# Finding the strain along [11-20] under uniaxial stress at which KLiNb2Se4 (P-3m1) reaches a target minimum direct gap

The minimum direct gap of KLiNb2Se4 (P-3m1) depends on the strain along [11-20] under uniaxial stress. Using PBEsol in GPAW, we search for the setting that brings it to 1.238 eV, within 0.005 eV. The setup permits calculations at 0, +1, +2 and +3 %, and no other values can be chosen.

We begin at 0 % and obtain 1.340 eV.

An initial value above the target, obtained at the limit of the range, left settings on only one side to try. Next was +2 %: 1.264 eV.

A linear estimate from the last two runs places the target near +2.7 %. We therefore run at +3 %, the closest setting available, and obtain 1.237 eV.

With this value the target of 1.238 eV is met within the tolerance, and the search is finished.